This section describes a search among 8 crystals of space group Im-3m that contain molybdenum for one whose density of states near the Fermi level equals 1.11 states/eV per atom, within 0.01 states/eV per atom. Each candidate is calculated individually with PBE in VASP. The table below lists the previously calculated volume per atom for each of the candidates.

```
candidate	volume per atom (Å³)
WMo7	15.79
W3Mo5	15.94
Au7Mo	18.10
NbMo7	16.03
TiMo7	15.72
Fe5Mo3	13.03
FeMo7	15.29
AgMo7	15.93
```

In earlier results for crystals of space group Im-3m that contain molybdenum, those with a larger volume per atom have mostly shown a lower density of states near the Fermi level. The search makes use of this relation when selecting candidates.

The first calculation is carried out for FeMo7 and yields a density of states near the Fermi level of 0.69 states/eV per atom. Being below the target, this result points to a crystal with a smaller volume per atom. Fe5Mo3, whose volume per atom is 13.03 Å³, gives 1.11 states/eV per atom. This is the crystal that was sought, and the search concludes here.